Which pressure gives NaF (rock salt) the wanted band gap

The aim is to find the pressure at which the band gap of NaF (rock salt) comes to 6.97 eV, within 0.04 eV, using LDA calculations in SIESTA 5.4.2. Calculations can be carried out only at the following settings: 0, 3, 6 and 9 GPa.

The search starts at 0 GPa, which gives 6.38 eV. With the first run at the end of the available range and its result too low, all remaining candidates lie on one side. 6 GPa is tried next and gives 6.88 eV. Right direction, but not far enough yet. At 9 GPa, further along, the result is 7.09 eV. Results for the neighbouring settings 6 GPa and 9 GPa lie on either side of the target of 6.97 eV, and both miss the tolerance. Closest is 6 GPa, which gives 6.88 eV. A linear estimate between the two puts the target at about 7.3 GPa.